The question addressed here was at which biaxial strain in the (001) plane the Fermi velocity of NiPtRu2 (P4mm) would equal 3.688 ×10⁵ m/s to within 0.020 ×10⁵ m/s. It was answered with PBE calculations in GPAW. The grid of settings comprised -2.4, -1.2, 0, +1.2 and +2.4 % only.

A first calculation was made at -2.4 % and gave 3.894 ×10⁵ m/s.

Since the result from the extreme setting used first was too high, all remaining candidates lay on one side of it. The run with 0 % followed and yielded 3.675 ×10⁵ m/s.

With this result inside the tolerance, the search ended.